**Searching crystals of four elements for a wanted maximum zone-centre phonon frequency without LO shift**

We're looking through 12 crystals of four elements for a maximum zone-centre phonon frequency without LO shift of 701.4 cm⁻¹, with a tolerance of 20.0 cm⁻¹. The maximum zone-centre phonon frequency without LO shift of each candidate is calculated with PET-MAD-S 1.6+D3(BJ) in UPET 0.3.1 as we go. So we start from what earlier calculations give for the mean nearest-neighbour distance of each candidate:

```
candidate           mean nearest-neighbour distance (Å)
Bi2Sb2Te3S3 (Cm)                                  2.806
Ca2Mg4Bi3P (Cm)                                   2.825
LuAgNF (R3m)                                      2.301
ScAg2SbS4 (P2/m)                                  2.665
BiPTe2Se (R3m)                                    2.857
LiAuIBr (P3m1)                                    2.655
Rb2BaZnF6 (P4/mmm)                                2.336
ZrSnSe3S (Cm)                                     2.646
CrWSe2S2 (P3m1)                                   2.389
In3TeSeS (Cm)                                     2.620
Ga3In3Sb2As4 (Cm)                                 2.525
H2C11OF4 (P-1)                                    1.277
```

Here is what guides the choice: among crystals of four elements, a larger mean nearest-neighbour distance mostly goes with a lower maximum zone-centre phonon frequency without LO shift, going by earlier results.

1. We start with ScAg2SbS4, whose maximum zone-centre phonon frequency without LO shift comes out as 283.2 cm⁻¹.
2. This undershoots. The search turns to CrWSe2S2, whose mean nearest-neighbour distance is smaller at 2.389 Å. The result is 449.4 cm⁻¹.
3. Below the target. Next is LuAgNF, whose mean nearest-neighbour distance is smaller at 2.301 Å, giving 491.3 cm⁻¹.
4. The result lies below the target. The next candidate therefore has a smaller mean nearest-neighbour distance, namely H2C11OF4 at 1.277 Å, and gives 3198.5 cm⁻¹.

So this is where the search ends up after four runs. From the results so far and the rule we used to steer it, the crystal we want should have a mean nearest-neighbour distance between 1.277 Å and 2.301 Å, with 701.4 cm⁻¹ as the goal. None of the candidates we haven't tried yet falls inside that range. The closest result was for LuAgNF, at 491.3 cm⁻¹.